The task is to find, among 11 crystals that contain carbon, a crystal with a mean nearest-neighbour distance of 2.38 Å to within 0.02 Å. Each candidate is calculated in turn with r2SCAN in VASP.

For each candidate, the mean atomic mass is already available, as shown in the following table.

| candidate | structure | mean atomic mass (u) |
|---|---|---|
| Si5C7 | Pm | 18.71 |
| VW2CN2 | Amm2 | 76.44 |
| TiC | zinc blende | 29.94 |
| NbV5C3 | P31m | 42.63 |
| TaNbVC2 | R3m | 69.76 |
| Hf2Ti2CN | Pm | 79.79 |
| HfTa2NbC4 | C2/m | 85.17 |
| TiNbW2C4 | Pmm2 | 69.56 |
| LiInC12 | P6/mmm | 18.99 |
| GePb3C2 | P6_3mc | 119.71 |
| TaWCN | Pmm2 | 97.70 |

Among crystals that contain carbon, a higher mean atomic mass has mostly gone with a larger mean nearest-neighbour distance in earlier results, which helped direct the search. For the first candidate, LiInC12, the calculation gives 1.65 Å. With the result too low, the search moves to TaWCN, whose mean atomic mass of 97.70 u is higher, and obtains 2.21 Å. The result is below the target, so GePb3C2, with a higher mean atomic mass of 119.71 u, is calculated next and gives 2.38 Å. This is the crystal that was sought, and the search ends here.